**Share of Te replaced by Se needed to reach a target lattice parameter a in Sb2AsTe2 (C2/m)**

At which share of Te replaced by Se does the lattice parameter a of Sb2AsTe2 (C2/m) reach 11.5690 Å, within 0.0400 Å? This is answered here by calculations with r2SCAN+D3(BJ) in VASP. Keep in mind that runs exist only for 0, 25, 50, 75 and 100 %, so the answer must be one of these settings.

A first calculation at 75 % yields 11.3598 Å.
The value falls short of the target, but from one run the direction cannot be known. A second run at 50 % gives 11.5725 Å.
This is close enough to 11.5690 Å to stop, after two runs in total.
If one interpolates between the calculated points, 11.5690 Å itself would be reached near 50.4 %.